# Biaxial strain in the (100) plane as a means to set the density of Si5Ge3Sn4 (Cm)

The question is at which biaxial strain in the (100) plane the density of Si5Ge3Sn4 (Cm) reaches 4.100 g/cm³, within 0.006 g/cm³. Calculations with SevenNet-l3i5 in SevenNet answer it. The available runs are limited to 0, +1, +2 and +3 %.

A first run is made at 0 %. The result is 4.213 g/cm³.

The result so far is too high. Since stretching a crystal usually lowers its density, the next setting is +1 %. It gives 4.173 g/cm³.

A linear estimate from the last two runs puts the target near +2.8 %. The closest available setting is +3 %, which gives 4.099 g/cm³.

The result is close enough to the target. The search took three runs.